Which of 13 films with (100) faces that contain antimony has a minimum direct gap of 0.452 eV, within 0.090 eV? I calculated the minimum direct gap with r2SCAN in the unnamed plane-wave code, one candidate at a time.

The table below lists the mean nearest-neighbour distance for every candidate, taken from earlier calculations.

\begin{tabular}{lrrr}
\hline
candidate & crystal structure & film & mean nearest-neighbour distance (Å) \\
\hline
GaIn4Sb5(100) & I-4m2 & 9.3 Å & 2.776 \\
Sr2Ca2BiSbO(100) & I4mm & 9.5 Å & 2.728 \\
KAgSb2S4(100) & C2 & 10.2 Å & 2.531 \\
AgSbS(100) & Pnma & 12.3 Å & 2.455 \\
CuSbS2(100) & Pnma & 15.0 Å & 2.335 \\
In5Sb2P3(100) & Imm2 & 4.3 Å & 2.558 \\
Ga6Sb2AsP3(100) & C2 & 12.3 Å & 2.411 \\
BiSb2I2Br(100) & P2\_1 & 8.7 Å & 2.820 \\
Ga5Sb3As2(100) & Imm2 & 4.2 Å & 2.485 \\
Sr2MgSb2(100) & Cmc2\_1 & 7.1 Å & 2.988 \\
PaSb2(100) & P4/nmm & 8.6 Å & 3.038 \\
MgSb2O6(100) & P4\_2/mnm & 7.0 Å & 1.944 \\
Li3SbO4(100) & I4/mmm & 8.3 Å & 1.969 \\
\hline
\end{tabular}

For films with (100) faces that contain antimony, earlier results show a clear tendency: a larger mean nearest-neighbour distance mostly comes with a smaller minimum direct gap. I let this guide the choice. I started with Ga5Sb3As2(100), which gives 1.603 eV. That is too high, so next comes a crystal with a larger mean nearest-neighbour distance: Sr2MgSb2(100), with 2.988 Å. It gives 0.569 eV. The result is above the target, so I picked PaSb2(100), whose mean nearest-neighbour distance is larger at 3.038 Å. It gives 0.253 eV. After three runs, the search ends without a match. Going by the results so far and the rule I used to steer the search, the crystal I was after should have a mean nearest-neighbour distance between 2.988 Å and 3.038 Å. Yet none of the candidates I had not tried falls in that range. The closest I came was Sr2MgSb2(100), at 0.569 eV.